Question: which of 9 crystals that contain iridium has a formation energy of -0.5079 eV/atom, within 0.0200 eV/atom? The formation energy is calculated with PET-OMat-S+D3(BJ) in UPET, one candidate at a time. Table: mean nearest-neighbour distance of the candidates, from earlier calculations.

```
candidate,mean nearest-neighbour distance (Å)
IrSbTe (Pca2_1),2.649
IrSbS (Pca2_1),2.443
TiIrBr6 (C2/c),2.510
Hf2AgIrSn2 (R3m),2.697
TaIrS4 (Pmn2_1),2.392
IrP2 (P2_1/c),2.248
IrBi2 (P2_1/c),2.723
IrSbSe (Pca2_1),2.553
IrAs2 (P2_1/c),2.445
```

The selection uses a trend seen in earlier results for crystals that contain iridium: a larger mean nearest-neighbour distance mostly comes with a higher formation energy. Run 1: TiIrBr6, formation energy -1.0104 eV/atom. Since the result falls short of the target, the search turns to Hf2AgIrSn2, whose mean nearest-neighbour distance is larger, at 2.697 Å. Its result is -0.4645 eV/atom. From the last two results, a linear estimate places the target at a mean nearest-neighbour distance of about 2.682 Å. The candidate nearest to this is IrSbTe, with a mean nearest-neighbour distance of 2.649 Å. It gives -0.4543 eV/atom. The result for IrSbTe moved away from the target, against the rule of thumb. The mean nearest-neighbour distance is therefore not all that counts. The search continues. Since the result exceeds the target, the search turns to IrSbSe, whose mean nearest-neighbour distance is smaller, at 2.553 Å. Its result is -0.4954 eV/atom. The target of -0.5079 eV/atom is met by IrSbSe, at -0.4954 eV/atom. Total: four runs.